Which of 15 crystals that contain aluminium has a band gap of 6.3 eV, within 0.2 eV? Each candidate is calculated in turn. The calculations use HSEsol in the unnamed plane-wave code. The geometries were not relaxed in these runs. They had been relaxed with PBE before. Each candidate's mean atomic mass is given in the following table.

```
candidate,structure,mean atomic mass (u)
Al2In6PN7,Cm,54
Al3Ga2InAs6,P1,65
LaLuAl2O6,I-42m,46
ZnAl2PbO6,P-6m2,42
AlIn4Sb3As2,R3m,100
La2AlFeO6,P4/mmm,46
Sc2Al3CuO8,P1,26
AlCd2O4,spinel,45
ScAlO3,R32,24
La2AlFeO6,R-3,46
AlAs,wurtzite,51
Al3Ga2Sb2As3,R3m,69
AlN,wurtzite,20
YSc2Al2N5,R3m,30
Al4Ga4Si3GeO20,P1,27
```

Earlier results cover crystals that contain aluminium. In them, a smaller band gap usually accompanies a higher mean atomic mass. That trend guides which candidate comes next.

First candidate: Al3Ga2Sb2As3. The calculation gives 0.5 eV. The value falls short. A lower mean atomic mass should help. ScAlO3 has 24 u and gives 6.2 eV. It matches the target of 6.3 eV. The search stops after two runs.